# Locating the pressure at which LaYTi2O6 (P4/mmm) attains a target volume per atom

At which pressure does the volume per atom of LaYTi2O6 (P4/mmm) come to 11.463 Å³, within 0.020 Å³? This question is addressed by PBEsol calculations performed with VASP. The settings considered here are limited to 0, 3, 6 and 9 GPa.

The search begins at 9 GPa, where the value is 11.166 Å³. The present value is too low. Because pressure lowers the volume per atom, the appropriate next setting is 6 GPa, and this yields 11.309 Å³. The last two runs, joined by a straight line, indicate a setting of about 2.8 GPa. The nearest available choice is 3 GPa, returning 11.463 Å³. This value meets the target within the tolerance, and no further calculations are required.

For reference, the complete set of runs is given below in order of execution.

| pressure (GPa) | volume per atom (Å³) |
|---|---|
| 9 | 11.166 |
| 6 | 11.309 |
| 3 | 11.463 |